The task was to identify, among 12 crystals that contain lead, a crystal with a minimum direct gap of 1.455 eV ± 0.200 eV. I calculated candidates one by one using PW91 in GPAW.

The mean nearest-neighbour distance of each candidate is known from earlier calculations and is listed below.

| candidate | structure | mean nearest-neighbour distance (Å) |
|---|---|---|
| TiPbSO2 | P4mm | 2.1538 |
| PbSe | rock salt | 3.1002 |
| ZnPbS2 | R-3m | 2.6983 |
| PbF2 | fluorite | 2.5883 |
| SrPbF4 | P4/mmm | 2.5474 |
| PbZrO3 | cubic perovskite | 2.2589 |
| PbS | rock salt | 2.9964 |
| HfPbO3 | cubic perovskite | 2.2540 |
| PbTe | rock salt | 3.2734 |
| PbTe | P6_3/mmc | 3.1826 |
| Cs2PbCl6 | Fm-3m | 2.8461 |
| SnPbO3 | cubic perovskite | 2.2247 |

Among crystals that contain lead, earlier results indicate that a larger mean nearest-neighbour distance usually comes with a smaller minimum direct gap. This tells me which candidate to try.

I started with PbTe (P6_3/mmc) and obtained 1.095 eV. To bring the value up, I picked PbSe, with a smaller mean nearest-neighbour distance (3.1002 Å), and got 0.369 eV. Against the rule of thumb, PbSe moved away from the target. Since the mean nearest-neighbour distance does not decide everything, I carried on. Since the value falls short of the target, I took Cs2PbCl6, whose mean nearest-neighbour distance is smaller at 2.8461 Å. The result was 1.438 eV. That matches the target of 1.455 eV within the tolerance, so this is the crystal I was after.